This page records a search for the pressure that brings the Fermi velocity of W (bcc) to 8.01 ×10⁵ m/s (tolerance 0.01 ×10⁵ m/s), using PBE+SOC as implemented in GPAW. The geometries were taken from an earlier relaxation performed with PBEsol. Runs can be carried out at 0, 2.5, 5 and 7.5 GPa and at no other settings.

Starting at 0 GPa, the calculation returns 7.88 ×10⁵ m/s.

With the first run at the outermost setting and its value too low, only settings on the opposite side are left to consider. The next run, at 2.5 GPa, gives 7.95 ×10⁵ m/s.

A linear estimate from the last two results places the target near 4.6 GPa, so the next run is made at 5 GPa, yielding 8.01 ×10⁵ m/s.

The tolerance is satisfied with this run, which concludes the search after three runs.